Goal: a band gap of 2.035 eV (within 0.010 eV) for MgCdS2 (P3m1), to be reached by adjusting the pressure. All runs used LDA in the unnamed code. Settings available for the runs: 0, 2, 4 and 8 GPa. Nothing in between could be run.

Run 1 was made at 0 GPa and gave 1.871 eV.

The first run had used a setting at one end of the range, and its result was too low. Only settings on one side were left, so 4 GPa came next. It gave 2.033 eV. The result lay within the tolerance, so the search stopped there.